Problem: for PtTeSe (P3m1), which strain along [11-20] under uniaxial stress brings the uniaxial stress to 2.25 GPa within 0.30 GPa? Each trial is a PBEsol calculation in VASP. The available settings are limited to -2.4, -1.2, +1.2 and +2.4 %.

We begin at -2.4 % and obtain -2.85 GPa. With the value too low and given that more stretching needs more tensile stress, the search moves to -1.2 %. Result: -1.46 GPa. A linear estimate gives about +2.0 %. The nearest setting that can be run is +2.4 %. It gives 2.98 GPa. The target lies between the results at -1.2 % and +2.4 %, so +1.2 %, between the two, comes next. It gives 1.49 GPa. Between +1.2 % and +2.4 % the result passes 2.25 GPa, but no available setting lies within the tolerance. Best: +2.4 %, giving 2.98 GPa. A straight line through the two results gives about +1.8 % for 2.25 GPa.

The runs are listed below in the order in which they were made.

| strain (%) | uniaxial stress (GPa) |
|---|---|
| -2.4 | -2.85 |
| -1.2 | -1.46 |
| 2.4 | 2.98 |
| 1.2 | 1.49 |